This search runs through 10 crystals that contain gallium one by one. It stops at a band gap of 3.22 eV, within 0.10 eV. All calculations use LDA in GPAW 26.7.0. The structures were relaxed beforehand with r2SCAN. The table below gives the known mean atomic mass of each candidate.

```json
[
  {"candidate": "GaIn2AsP2", "structure": "Cc", "mean atomic mass (u)": 73},
  {"candidate": "Sc2Ga3InN6", "structure": "R3", "mean atomic mass (u)": 41},
  {"candidate": "GaAgHg2Se3S", "structure": "Cm", "mean atomic mass (u)": 106},
  {"candidate": "ZnGa2SnN4", "structure": "Pm", "mean atomic mass (u)": 47},
  {"candidate": "Ga2SbAs2P", "structure": "Imm2", "mean atomic mass (u)": 74},
  {"candidate": "Al5GaN6", "structure": "P31m", "mean atomic mass (u)": 24},
  {"candidate": "ScGaO3", "structure": "R3m", "mean atomic mass (u)": 33},
  {"candidate": "Mg2VGaP4", "structure": "I-4", "mean atomic mass (u)": 37},
  {"candidate": "Al2Ga3SbAs3N3", "structure": "P31m", "mean atomic mass (u)": 54},
  {"candidate": "Ga2InAsN2", "structure": "Cm", "mean atomic mass (u)": 60}
]
```

For crystals that contain gallium, mean atomic mass and band gap tend to move in opposite directions. Earlier results show a higher mean atomic mass mostly paired with a smaller band gap. This steers the choice. ZnGa2SnN4 is calculated first. It gives 0.30 eV. The value lies below the target. A candidate with a lower mean atomic mass is needed. Al5GaN6, at 24 u, gives 3.88 eV. The linear estimate calls for a mean atomic mass near 28 u. The closest remaining candidate is ScGaO3, with 33 u. The result is 1.97 eV. The target of 3.22 eV was not reached. The results point to a mean atomic mass between 24 u and 33 u for the wanted crystal. This follows from the rule that guided the search. No untried candidate has a mean atomic mass in that window. The best result was 3.88 eV, for Al5GaN6.